Effective electron mass as a selection criterion for crystals of space group I4/mmm

Among 9 crystals of space group I4/mmm, one is sought whose effective electron mass lies within 0.02 mₑ of 0.33 mₑ. The effective electron mass is obtained candidate by candidate from r2SCAN calculations in VASP.

The table below lists the band gap for each candidate, taken from earlier calculations.

| candidate | band gap (eV) |
|---|---|
| Ca4Bi2O | 1.2 |
| Sr2Ca2As2O | 1.6 |
| Mg4ZnO5 | 3.5 |
| Ag5Cl4F | 0.8 |
| Ca4CCl4 | 1.1 |
| Ta2PbBi2O9 | 2.2 |
| MgSc2O4 | 2.9 |
| CaO2 | 3.5 |
| Cs2SnBr2Cl4 | 2.5 |

Within crystals of space group I4/mmm, earlier work shows that a larger effective electron mass is mostly found together with a larger band gap, and candidates are chosen accordingly.

The search begins with Ca4CCl4, which gives 0.43 mₑ. The result exceeds the target. The next candidate is therefore Ag5Cl4F, whose band gap is smaller at 0.8 eV, and it yields 0.32 mₑ. The result falls within the tolerance of the target, so this is the crystal being sought.